Here's a search through 12 crystals of space group P3m1 that contain nitrogen for a density of 9.4 g/cm³ (tolerance 0.3 g/cm³). Each density is a PBE calculation in CP2K, done one candidate at a time. The table lists the mean atomic mass of each candidate, which was known beforehand:

| candidate | mean atomic mass (u) |
|---|---|
| Al2BN3 | 17.8 |
| HfMoCN | 75.1 |
| ZrHf2C2N | 81.0 |
| Hf3Mo3C2N4 | 75.3 |
| Zr2NbCN2 | 52.6 |
| HfTiTaN3 | 74.9 |
| TaNb2CN2 | 67.8 |
| Ta2WCN2 | 97.6 |
| CdGeSbN | 80.2 |
| ScB2N3 | 18.1 |
| Al6AsN5 | 25.6 |
| In6As5N | 89.8 |

For crystals of space group P3m1 that contain nitrogen, earlier results suggest that those with a higher mean atomic mass mostly have a higher density too. That helps narrow down which candidate to try.

The first candidate is ScB2N3, and its density comes out at 3.5 g/cm³.

Too low means going to a higher mean atomic mass. For TaNb2CN2 (mean atomic mass 67.8 u) the result is 10.2 g/cm³.

A straight line through the last two results puts the target at a mean atomic mass of about 61.9 u. Of the candidates left, Zr2NbCN2 is closest (52.6 u), and it gives 7.3 g/cm³.

After three runs, I have to report that the search came up empty. The results and the search rule both point to a mean atomic mass somewhere between 52.6 u and 67.8 u, and there's no untried candidate in that interval. TaNb2CN2's value of 10.2 g/cm³ was the nearest we got.